Among 13 crystals of space group P-6m2, we seek one whose transverse speed of sound is 1.819 km/s within 0.100 km/s, calculating candidates one by one with PET-OMAD-S in UPET.

For each candidate the mean nearest-neighbour distance has been computed before, and the results are set out here.

| candidate | mean nearest-neighbour distance (Å) |
|---|---|
| CuRu3 | 2.603 |
| Al3Ag | 2.800 |
| InAg3Au3Sn | 2.907 |
| Cd3Pb3B2C2 | 2.383 |
| HfNbV2N4 | 2.102 |
| ZrTaCu2 | 2.767 |
| NbIr6Mo | 2.705 |
| WMo2C3 | 2.183 |
| TiMoSiGe | 2.561 |
| TiNbIr6 | 2.707 |
| ZnHgPd6 | 2.744 |
| Cu2BiSb | 2.611 |
| Hf3MoN4 | 2.201 |

Which candidate to try is decided with reference to crystals of space group P-6m2, for which earlier work shows that a larger mean nearest-neighbour distance is mostly accompanied by a lower transverse speed of sound.

1. Starting with WMo2C3, one obtains a transverse speed of sound of 4.499 km/s.
2. As the result exceeds the target, the next candidate should have a larger mean nearest-neighbour distance. InAg3Au3Sn, with 2.907 Å, yields 1.239 km/s.
3. A linear estimate places the target at a mean nearest-neighbour distance of about 2.778 Å, and the remaining candidate nearest to it is ZrTaCu2, whose mean nearest-neighbour distance is 2.767 Å. Its result is 1.268 km/s.
4. The next candidate, CuRu3, has a smaller mean nearest-neighbour distance, namely 2.603 Å, since the last result was too low. Its value is 3.311 km/s.
5. On a linear estimate from the last two results, the target corresponds to a mean nearest-neighbour distance of roughly 2.723 Å. The closest remaining candidate is TiNbIr6, at 2.707 Å, which yields 2.981 km/s.
6. The value lies above the target, and ZnHgPd6, whose mean nearest-neighbour distance of 2.744 Å is larger, is tried next. The result is 1.761 km/s.

This is the crystal that was sought, and the search ends after six runs.